Among 9 crystals that contain arsenic, which one reaches a volume per atom of 19.3 Å³ within 0.4 Å³? PBE calculations in VASP 6.6.1 test one candidate at a time. The mean atomic mass of each candidate is already known:

| candidate | structure | mean atomic mass (u) |
|---|---|---|
| In3AsPN | Pm | 77.39 |
| Sr2BiAsO6 | I4/m | 55.51 |
| Al4SbAs2P | R3m | 51.31 |
| B8Sb3As2P3 | P3m1 | 43.41 |
| NiAgAsI | R3m | 92.10 |
| Al3GaAs3N | Cm | 48.68 |
| Ga4As3N | I-42m | 64.71 |
| Al2In2As3P | P1 | 67.42 |
| NiHgAsBr | P3m1 | 103.53 |

The search is guided by a trend seen in earlier results for crystals that contain arsenic: where the mean atomic mass is higher, the volume per atom is mostly larger as well. Starting with Ga4As3N, the result is 20.1 Å³. Too high, so the search moves to a lower mean atomic mass. The choice is Al4SbAs2P, with 51.31 u, which gives 24.4 Å³. The result for Al4SbAs2P moved away from the target, against the rule of thumb, so the mean atomic mass is not all that counts. Since the value lies above the target, B8Sb3As2P3 is chosen next for its lower mean atomic mass of 43.41 u. It yields 14.7 Å³. By a linear estimate, the target lies at a mean atomic mass of about 47.16 u. The next candidate is Al3GaAs3N, nearest at 48.68 u, with a result of 19.5 Å³. This crystal meets the target of 19.3 Å³ within the tolerance and is the one that was looked for.